Selecting among crystals of space group Pa-3 by bulk modulus

Calculations with PET-OMAD-S in UPET 0.3.1 are run on one candidate at a time to find which of 9 crystals of space group Pa-3 has a bulk modulus of 49.2 GPa, within 3.0 GPa. Values of the volume per atom for all candidates, taken from earlier calculations, appear in the following table.

| candidate | volume per atom (Å³) |
|---|---|
| NiAs2 | 15.59 |
| GeO2 | 8.71 |
| AuSb2 | 24.76 |
| SiP2 | 15.30 |
| SiSb2 | 24.26 |
| CuSe2 | 18.35 |
| SiAs2 | 18.27 |
| OsTe2 | 22.00 |
| HgSe2 | 24.99 |

Earlier results for crystals of space group Pa-3 show that those with a larger volume per atom mostly have a lower bulk modulus, and this guided the choice of candidates.

The search starts with SiP2, whose bulk modulus comes out at 115.3 GPa. The result is too high. A crystal with a larger volume per atom is chosen next, namely OsTe2, with 22.00 Å³, and the calculation gives 132.5 GPa. With OsTe2, the result moved the wrong way despite the rule of thumb, so other factors besides the volume per atom play a part. The search is continued. To bring the value down, the search turns to HgSe2, which has a larger volume per atom of 24.99 Å³. Its result is 49.7 GPa. This crystal is the one that was looked for, and the search stopped here.